The candidates are 12 rhenium-doped crystals. The goal is a maximum gap near the Fermi level of 2.50 eV, within 0.08 eV. Each candidate is calculated separately with r2SCAN+rVV10 in the unnamed plane-wave code. Earlier calculations give the distance to the site's neighbours for every candidate. They are listed below.

```
candidate  crystal structure                      defect  mean distance to neighbours (Å)
InP                 wurtzite  Re-doped, cell of 36 atoms                             2.31
GaN                 wurtzite  Re-doped, cell of 36 atoms                             2.02
SiC                   P6_3mc  Re-doped, cell of 32 atoms                             1.99
InGaZnO4                 R3m  Re-doped, cell of 28 atoms                             2.02
ZnTe             zinc blende  Re-doped, cell of 32 atoms                             2.59
HfSe2              CdI2 type  Re-doped, cell of 54 atoms                             2.59
SnS2               CdI2 type  Re-doped, cell of 27 atoms                             2.43
InSe                   P-6m2  Re-doped, cell of 32 atoms                             2.77
HfS2               CdI2 type  Re-doped, cell of 27 atoms                             2.45
WMoSeS3                 P3m1  Re-doped, cell of 24 atoms                             2.39
WMo3Se3S5                 Cm  Re-doped, cell of 24 atoms                             2.45
LaNbO4                I4_1/a  Re-doped, cell of 48 atoms                             1.85
```

The choice of candidates is guided by earlier results for rhenium-doped crystals. In these, the maximum gap near the Fermi level is mostly smaller when the distance to the site's neighbours is larger.

The search begins with Re-doped ZnTe, which gives a maximum gap near the Fermi level of 0.61 eV. The target is higher than this result. The next choice is Re-doped LaNbO4, whose distance to the site's neighbours is smaller, at 1.85 Å. It gives 2.47 eV. The sought crystal has been found. No further candidates are checked.